**In6WO12 (R-3): strain along [1-100] under uniaxial stress required for a target volume per atom**

Search over the strain along [1-100] under uniaxial stress for In6WO12 (R-3), target volume per atom 12.271 Å³, tolerance 0.004 Å³. Method PBEsol, program GPAW. Available settings for the runs: -1, -0.5, 0, +0.5 and +1 %. No other values can be run.

The first calculation, at +0.5 %, yields 12.309 Å³.

Current value: too high. Since stretching a crystal usually gives it more volume, the next setting is -0.5 %. Result: 12.269 Å³.

The run at -0.5 % gives 12.269 Å³, which meets the target. Runs made: two runs.